To see where the lattice parameter b of BiPO4 (Cmcm) comes to 6.15 Å within 0.01 Å, I varied the pressure and calculated each case with PBEsol in VASP 6.6.1. Any run I do has to be at one of 0, 3, 6 and 12 GPa, as no other settings are possible.

My first run, at 0 GPa, gave 6.35 Å. The last result was too high, and since pressure usually shortens the lattice parameters, 3 GPa was the sensible next setting. That run gave 6.28 Å. A linear estimate from the two latest runs gives about 8.6 GPa. The nearest available setting is 6 GPa, and there the result was 6.23 Å. The last two runs, joined by a straight line, point to about 10.8 GPa. I went with 12 GPa, the closest I could do, which gave 6.15 Å. This meets the target of 6.15 Å within the tolerance, and I ended the search after four runs.